Finding a suitable band gap among crystals of space group P1

In this example we search 12 crystals of space group P1 for one with a band gap of 1.920 eV, within 0.200 eV. Each candidate's band gap is calculated in turn with PBE0@PBE in GPAW 26.7.0. Note for beginners: the structures were not relaxed with the same method. That step was done beforehand with PBEsol. The mean atomic mass is already known for all the candidates. It is listed below.

| candidate | mean atomic mass (u) |
|---|---|
| AlGa3Pb2O8 | 56 |
| Zn4SiGe2SnN8 | 42 |
| Mg4SiGe2SnN8 | 31 |
| Na2H6SeSO10 | 16 |
| AlGaIn4As4P2 | 76 |
| Zr3HfO8 | 48 |
| Si2GeSnO8 | 31 |
| AlGaIn2Se6 | 80 |
| Si3SnSe4S4 | 54 |
| MgZnCd2Te2Se2 | 91 |
| ZrCdAu6SeS5 | 116 |
| MgZnCd2Te3Se | 97 |

For crystals of space group P1, earlier results suggest that the band gap is mostly smaller where the mean atomic mass is higher. This is our guide in choosing the next candidate.

We begin with MgZnCd2Te3Se, which gives a band gap of 2.586 eV. Since the value is too high, we look for a higher mean atomic mass. ZrCdAu6SeS5 has 116 u, and its result is 1.800 eV. This is close enough, so this crystal is our answer after two runs.